At which pressure does the lattice parameter c of KYS2 (R-3m) come to 20.8428 Å, within 0.0400 Å? The following runs with PBEsol in GPAW 26.7.0 settle this. The available settings are 0, 2, 4 and 6 GPa. Calculations at any other setting cannot be requested.

We start at 0 GPa and obtain 21.7058 Å. The next run uses 4 GPa. It was chosen because the value so far is too high and because pressure usually shortens the lattice parameters. The result is 21.0978 Å. The linear estimate from the last two runs is about 5.7 GPa, so the next run is at 6 GPa, the nearest available setting. It gives 20.8688 Å. This meets the target within the tolerance, and the search is complete after three runs.